Problem: which of 9 cadmium-doped crystals that contain oxygen has a change in volume per atom of 6.03 %, within 0.20 %? The change in volume per atom is calculated with PBE in VASP, one candidate at a time.

The following table lists the distance to the site's neighbours of each candidate, known from earlier calculations.

```
candidate  crystal structure                      defect  mean distance to neighbours (Å)
Y3ScO6                    R3  Cd-doped, cell of 30 atoms                            2.372
ScGa2InO6                 R3  Cd-doped, cell of 40 atoms                            2.286
LaFe2BiO6                 R3  Cd-doped, cell of 30 atoms                            2.274
AlGa3O6                   R3  Cd-doped, cell of 40 atoms                            2.217
Al4GeO8                 C2/m  Cd-doped, cell of 26 atoms                            2.205
LiRhO2                 Fd-3m  Cd-doped, cell of 32 atoms                            2.301
YBi2ClO4              P4/mmm  Cd-doped, cell of 32 atoms                            2.284
GaFeO3                   R32  Cd-doped, cell of 40 atoms                            2.274
ScAl2BiO6                 R3  Cd-doped, cell of 40 atoms                            2.394
```

For cadmium-doped crystals that contain oxygen, earlier results indicate that the change in volume per atom is mostly smaller where the distance to the site's neighbours is larger. The choice of candidates follows this trend.

We start with Cd-doped AlGa3O6. The result is 3.60 %. To raise the result, Cd-doped Al4GeO8 is taken next, with a smaller distance to the site's neighbours of 2.205 Å. It gives 6.12 %. The tolerance is met, and the search ends with this crystal.